Using PET-OMat-S in UPET 0.3.1, we work through 10 crystals that contain platinum, one at a time, in search of a density of 21.2 g/cm³ within 0.3 g/cm³.

Each candidate comes with a known mean atomic mass, collected in the table below.

| candidate | structure | mean atomic mass (u) |
|---|---|---|
| Pt2Ir | Immm | 194.13 |
| CrPdPt3 | Cm | 148.73 |
| Ti3Co2PtSi2Ge | Amm2 | 65.04 |
| PdPt3Si2Ge2 | Pm | 111.64 |
| Ni2PdPtGe4 | Pm | 88.68 |
| CaGaPt | Pnma | 101.63 |
| LaZn2Pt3 | Cmmm | 142.48 |
| YPt2Si2 | P4/nmm | 107.05 |
| Zn3Pt2 | P6_3/mmc | 117.26 |
| AlCoPt | P3m1 | 93.67 |

For crystals that contain platinum, earlier results link a higher mean atomic mass to a mostly higher density, and the search relies on this link.

The first candidate is CaGaPt, and its density comes out as 8.3 g/cm³.

The result is too low. A higher mean atomic mass points to CrPdPt3, with 148.73 u, and the calculation gives 16.5 g/cm³.

Since the result is too low, the next candidate has a higher mean atomic mass. We choose Pt2Ir (194.13 u) and obtain 21.2 g/cm³.

This crystal meets the target of 21.2 g/cm³, and the search stops.